# Finding the number of layers that gives SnS2 (CdI2 type) a target minimum direct gap

I look for the number of layers at which the minimum direct gap of SnS2 (CdI2 type) comes to 1.51 eV, within 0.01 eV, using LDA in FLEUR. The calculations start from structures previously relaxed with PBE+D3(BJ). My calculations cover 1, 2, 3 and 4 layers and nothing else.

My first run is at 3 layers and yields 1.54 eV.

This is above the target, and one run does not show which way to move. A second run at 2 layers gives 1.55 eV.

That moved away from the target, so the next run is at 4 layers, on the other side, with 1.51 eV.

This falls within the tolerance, so I ended the search.